The density of Sc12MnCoTe4 (P-62m) is to be brought to 4.83 g/cm³, within 0.01 g/cm³, by choice of the biaxial strain in the (0001) plane. Runs at several settings are calculated with MACE-MPA-0 in MACE 0.3.16. Only the settings 0, +0.75, +1.5 and +2.25 % can be used for the runs.

The first run is made at 0 %, and 4.88 g/cm³ is obtained.
Because stretching a crystal usually lowers its density, a value that is too high indicates on which side the next setting should lie. The setting +0.75 % was taken and yielded 4.83 g/cm³.
The result lies close enough to the target, and no further runs are needed. In total, two runs were made.